At which biaxial strain in the (010) plane does the band gap of Li2HfMoO6 (C2) come to 2.583 eV, within 0.005 eV? This is answered with calculations using PW91 in GPAW 26.7.0. The crystal structures had been relaxed with PBE before these calculations. At settings other than -2.4, -1.6, -0.8 and 0 %, no runs could be done.

Starting at 0 % gives a value of 2.602 eV. With the first run at the limit of the range and its value too high, only the settings on the far side were left to try. -0.8 % came next and gave 2.581 eV.

The difference from the target is within the tolerance, and the search was complete after two runs. By interpolation between the runs, exactly 2.583 eV corresponds to about -0.724 %.